Selection of films with (001) faces by ionisation energy

The question was which of 10 films with (001) faces had an ionisation energy of 6.50 eV, within 0.10 eV. The ionisation energy was calculated for one candidate at a time with PBEsol in Quantum ESPRESSO. The following table lists the band gap of every candidate, as obtained in earlier calculations.

| candidate | crystal structure | film | band gap (eV) |
|---|---|---|---|
| Bi2O3(001) | Pccn | 5.6 Å | 1.5 |
| SiGeN2O(001) | P2_1 | 19.3 Å | 2.8 |
| HfTiO4(001) | P2_1 | 15.1 Å | 2.6 |
| MgGeO3(001) | Pnma | 7.4 Å | 1.9 |
| Al2Ga2GeO8(001) | C2/m | 15.2 Å | 1.5 |
| ScGaN2(001) | Fd-3m | 4.4 Å | 1.6 |
| Ge(001) | diamond | 8.5 Å, H-capped | 1.2 |
| Cu2S(001) | P4_32_12 | 5.2 Å | 1.1 |
| Si2GeN4(001) | P2_1/m | 13.6 Å | 3.1 |
| NaCl(001) | rock salt | 5.6 Å | 5.1 |

The search was guided by a trend seen earlier for films with (001) faces: where the band gap was larger, the ionisation energy was mostly higher as well.

For the first candidate, ScGaN2(001), the result was 4.22 eV. To raise the value, Si2GeN4(001) was calculated next, its band gap being 3.1 eV and thus larger. The result was 7.28 eV. A linear estimate from the last two results placed the target near a band gap of 2.7 eV. The closest candidate left was SiGeN2O(001), with 2.8 eV, which gave 6.55 eV. With this result the crystal sought was found, and no further candidates were calculated.